# Volume per atom of K2NaBiF6 (P4/mmm) as a function of pressure

The pressure at which K2NaBiF6 (P4/mmm) attains a volume per atom of 17.9 Å³, within 0.1 Å³, is sought through calculations with PBEsol in VASP. The computed data cover only the settings 0, 1.5, 3 and 6 GPa.

The search starts at 0 GPa, with 18.7 Å³.

The value so far is too high. Since pressure lowers the volume per atom, the next run uses 1.5 GPa, which gives 17.9 Å³. With 17.9 Å³ at 1.5 GPa, the target of 17.9 Å³ is met in two runs.